We search 14 crystals of three elements for one with a formation energy of −0.443 eV/atom, within 0.080 eV/atom. One candidate at a time is calculated with PBEsol in SIESTA 5.4.2.

Each candidate's mean nearest-neighbour distance is known from earlier calculations. The values are:

| candidate | structure | mean nearest-neighbour distance (Å) |
|---|---|---|
| GePbO2 | Cmc2_1 | 2.031 |
| Ta2CrC3 | P-3m1 | 2.149 |
| TiAl2Mo | Pmmm | 2.704 |
| GaAg6Sb | Pmm2 | 2.863 |
| Zn3Cd2O5 | R3m | 2.011 |
| ZrMnO3 | R3c | 2.056 |
| HgSiBi2 | P3m1 | 2.750 |
| FeCo2Pd3 | Pmm2 | 2.538 |
| K2NaP | P6_3mc | 3.031 |
| MnCdS2 | R3m | 2.421 |
| NbBiTe4 | Imma | 2.857 |
| Li4BrCl3 | R-3m | 2.579 |
| Pt4SiGe | Pmn2_1 | 2.426 |
| Sr2CuO4 | I4/mmm | 2.082 |

The choice is guided by earlier results for crystals of three elements. In these, the crystals with a larger mean nearest-neighbour distance mostly also have a higher formation energy.

Candidate 1 is FeCo2Pd3, with a calculated formation energy of 0.017 eV/atom. This is too high, so the next candidate should have a smaller mean nearest-neighbour distance. We take Pt4SiGe, whose mean nearest-neighbour distance is 2.426 Å. It gives −0.485 eV/atom. No further crystals need to be checked, because this result is within the tolerance. This crystal is the one that was looked for.